Finding a crystal with a given band gap among crystals that contain hafnium

Below, 11 crystals that contain hafnium are examined one at a time until one has a band gap within 0.200 eV of 1.127 eV. Each band gap is calculated with WC in Quantum ESPRESSO. Before these calculations, all structures had been relaxed with r2SCAN. The table below gives the mean atomic mass of every candidate, which is known beforehand.

| candidate | mean atomic mass (u) |
|---|---|
| HfTa2WC4 (R3m) | 97 |
| NaLiLa2Hf4O12 (P1) | 61 |
| BaSrHf2O6 (Fm-3m) | 68 |
| HfTa3C4 (C2/m) | 96 |
| KHf2BiO6 (Amm2) | 70 |
| Ba4ZrHf3S12 (P-1) | 78 |
| BaSrHf2O6 (P4/mmm) | 68 |
| Hf2NbCN2 (Imm2) | 82 |
| Hf2TaC3 (I4/mmm) | 96 |
| HfGaNi (P-62m) | 102 |
| BaSrHf2O6 (Imm2) | 68 |

Among crystals that contain hafnium, a higher mean atomic mass has mostly gone with a smaller band gap in earlier results. We use this to pick the next candidate. We start with NaLiLa2Hf4O12. Its band gap is 3.822 eV. Since the result exceeds the target, the next choice is Hf2NbCN2, whose mean atomic mass of 82 u is higher. It yields 0.000 eV. From a linear estimate based on the last two results, the target should lie at a mean atomic mass of roughly 76 u. We take Ba4ZrHf3S12, whose mean atomic mass of 78 u is nearest, and get 1.072 eV. This is the crystal we were looking for, and the search ends here.